One of 11 crystals that contain magnesium is to be found whose band gap is 1.01 eV, to within 0.05 eV. PBEsol calculations in GPAW treat one candidate at a time. The geometries come from a prior relaxation with rev-vdW-DF2. Known beforehand is the mean atomic mass of every candidate:

```
candidate   structure  mean atomic mass (u)
MgPbSeS         P-6m2                 85.63
Mg3CdS4          P4mm                 39.20
MgGeO2         P4/nmm                 32.23
MgGeSn2O4          Cm                 49.79
MgPbO2         P4/nmm                 65.88
MgTi2GeO6          R3                 28.87
MgSnO2         P4/nmm                 43.75
MgTiO3            R-3                 24.03
MgSn3O4          P4mm                 55.55
MgSn2O3        P4/nmm                 51.62
MgGe2SnTe5       P3m1                102.92
```

For crystals that contain magnesium, a higher mean atomic mass has mostly gone with a smaller band gap in earlier results, and the choice follows this.

For MgGeSn2O4, the first candidate, the band gap is 1.45 eV.

The value exceeds the target, so the choice moves to a higher mean atomic mass. MgPbO2 (65.88 u) gives 1.75 eV.

Here the rule of thumb fails: MgPbO2 moved the result away from the target. Mean atomic mass is not the whole story. The search goes on. Since the value is too high, the next candidate has a higher mean atomic mass: MgPbSeS, with 85.63 u. Result: 1.02 eV.

With this result the target 1.01 eV is met, and this crystal is the answer.